The volume per atom of SiGe3 (P-4m2) as a function of share of Ge replaced by Sn

For SiGe3 (P-4m2), we want the share of Ge replaced by Sn at which its volume per atom equals 30.788 Å³ within 0.400 Å³. Runs with PBEsol in the unnamed plane-wave code settle this. The settings available for the runs were 0, 33.3, 50, 83.3 and 100 %, and no others.

Our first run is at 0 %, and it comes out at 22.015 Å³. Because the starting setting was already at the edge of the range, a result that is too low leaves the search with only one direction to move in. Trying 33.3 % next gives 24.716 Å³. The step helped but fell short, so we push on to 83.3 %. The result is 29.184 Å³. The last step went the right way but not far enough, so we go further, to 100 %. It gives 30.733 Å³. The result is within the tolerance, so the search is complete after four runs in total.